### Crystals of space group P6_222: looking for a chosen mean nearest-neighbour distance

Using CHGNet 0.3.0 in the chgnet package, we go through 11 crystals of space group P6_222 one by one, looking for a mean nearest-neighbour distance of 1.621 Å within 0.050 Å.

The mean atomic mass of each candidate is known beforehand and is shown below.

```
candidate,mean atomic mass (u)
MgF2,21
ZnF2,34
NbPb2,169
GeO2,35
WSi2,80
BeF2,16
SiO2,20
NbGe2,79
SnO2,50
NbGa2,77
MoSi2,51
```

In earlier results for crystals of space group P6_222, the ones whose mean atomic mass is higher mostly have a mean nearest-neighbour distance that is larger, so the mean atomic mass is a useful guide here.

The first candidate is NbPb2, and its mean nearest-neighbour distance comes out as 3.078 Å. The result is too high, so the next mean atomic mass should be lower. SnO2 has 50 u. It gives 1.956 Å. Being too high, this points towards a lower mean atomic mass. The candidate SiO2, with a mean atomic mass of 20 u, gives 1.623 Å. That fits the target of 1.621 Å, so this crystal is the answer.